Picking a crystal with a set elastic constant C12 from crystals that contain lutetium

Among 10 crystals that contain lutetium, which one reaches an elastic constant C12 of 16.95 GPa, within 2.00 GPa? Candidates are calculated one by one with PET-OMat-S in UPET 0.3.1.

Based on earlier calculations, the candidates have the following mean nearest-neighbour distance:

\begin{tabular}{lrr}
\hline
candidate & structure & mean nearest-neighbour distance (Å) \\
\hline
LaLuS3 & P3m1 & 2.7520 \\
LiLu4GaS8 & F-43m & 2.4740 \\
LuZrPt4 & F-43m & 2.8275 \\
Sr2LuIn & Heusler & 3.5937 \\
LuBi & rock salt & 3.1222 \\
CsLu2AsC & P4mm & 2.6764 \\
Lu3Mn3Ga2Si & P-6 & 2.7033 \\
Lu2GeTe & I-42d & 2.7948 \\
SmLuTe2 & R-3m & 3.0505 \\
LuTaP2Cl2 & R-3m & 2.5869 \\
\hline
\end{tabular}

Earlier results for crystals that contain lutetium show that those with a larger mean nearest-neighbour distance mostly have a lower elastic constant C12, which helps guide the choice. Starting with CsLu2AsC, the result is 41.10 GPa. That is too high, so a crystal with a larger mean nearest-neighbour distance comes next: LuZrPt4, whose mean nearest-neighbour distance is 2.8275 Å. It gives 146.59 GPa. Here LuZrPt4 breaks the rule of thumb, moving away from the target, so more than mean nearest-neighbour distance matters. Since the result is above the target, I picked LuBi, with a larger mean nearest-neighbour distance of 3.1222 Å, and got 16.87 GPa. With that, the search is over, since this crystal meets the target within tolerance.